Crystals of space group P4/mmm that contain molybdenum: search by density of states near the Fermi level

The task is to find, among 13 crystals of space group P4/mmm that contain molybdenum, one with a density of states near the Fermi level within 0.030 states/eV per atom of 1.145 states/eV per atom. Each candidate requires a separate PBE calculation in CP2K. The atomic positions and cell shapes come from an earlier relaxation with PBEsol. Known mean atomic mass of the candidates:

```
candidate,mean atomic mass (u)
TiMoPb2O6,65.42
SrMoSO2,49.53
Ca2TiMoO6,32.00
NbRu2Mo,97.75
PdMoSi2,64.64
CoCuMo2,78.59
MoSiGe,65.55
Sr2TiMoO6,41.51
TaCo6Mo,78.81
TiAl5WMo,57.82
MoPbSO2,73.44
TaNbMo2,116.44
BaMoSO2,59.47
```

The choice is guided by earlier results for crystals of space group P4/mmm that contain molybdenum, in which a higher mean atomic mass was mostly accompanied by a higher density of states near the Fermi level.

Run 1: BaMoSO2, 0.451 states/eV per atom. The result falls short of the target. The next candidate has a higher mean atomic mass: NbRu2Mo (97.75 u), giving 1.132 states/eV per atom. This is the crystal sought. The search is complete after two runs.